**Finding the share of Co replaced by Sc at which FeCo (CsCl type) reaches a given maximum atomic spin moment**

This search looked for the share of Co replaced by Sc that brought the maximum atomic spin moment of FeCo (CsCl type) to 3.087 μB, with a tolerance of 0.004 μB, using r2SCAN in the unnamed plane-wave code. Calculations could be carried out only at 0, 3.7, 6.25 and 12.5 %.

Starting at 6.25 %, the calculated value was 3.076 μB.

As the value fell short of the target and one run could not show the direction, a second run was made at 3.7 %. It returned 3.094 μB.

Between the neighbouring settings 3.7 % and 6.25 % the result crossed the target of 3.087 μB, but neither setting gave a value within the tolerance, so no setting was found. The closest was 3.7 % at 3.094 μB. On a straight line between the two results, the target was reached at about 4.7 %.